### Matching a prescribed mean nearest-neighbour distance within crystals that contain selenium

This section identifies which of 11 crystals that contain selenium has a mean nearest-neighbour distance of 2.464 Å, within 0.010 Å. The mean nearest-neighbour distance is calculated for one candidate at a time with MACE-MPA-0 in MACE. Already known for all candidates is the mean atomic mass, shown in the table below.

\begin{tabular}{lrr}
\hline
candidate & structure & mean atomic mass (u) \\
\hline
Ba4Se3S5 & P1 & 79 \\
Y2Se2S & P-6m2 & 74 \\
TlAg3Se2 & C2/m & 114 \\
SrHfSe3 & cubic perovskite & 101 \\
Zn8Te3Se2S3 & Pm & 72 \\
ZnAlSbSe & R3m & 73 \\
Sc2GeTe2Se2 & I-4m2 & 82 \\
TiCdSeO2 & P4/mmm & 54 \\
Pb7Se5S2 & R-3m & 136 \\
Ge2Sb2Te4Se & Cm & 109 \\
GaInCu2Se4 & Aem2 & 78 \\
\hline
\end{tabular}

In earlier work on crystals that contain selenium, crystals with a higher mean atomic mass were mostly found to have a larger mean nearest-neighbour distance. The search uses this tendency to select candidates. Calculated first, Ba4Se3S5 has a mean nearest-neighbour distance of 2.571 Å. Since the result is too high, Zn8Te3Se2S3 is chosen next for its lower mean atomic mass (72 u). Its calculation yields 2.461 Å. The calculation for Zn8Te3Se2S3 gives 2.461 Å, which meets the target of 2.464 Å. The search required two runs.